For WMoS4 (single layer), we look for the biaxial strain in its plane at which the minimum direct gap comes to 1.66 eV within 0.01 eV. All runs use PBE and are done in Quantum ESPRESSO 7.5. Runs can be done at -0.5, 0, +0.5 and +1 %, but not at any setting in between or beyond.

The search begins at -0.5 %, with a result of 1.76 eV.

The value from the first run, taken at one end of the settings, is too high. Settings on one side are all that is left to try. Next comes +0.5 %, giving 1.67 eV. This result is close enough, so no further runs are needed.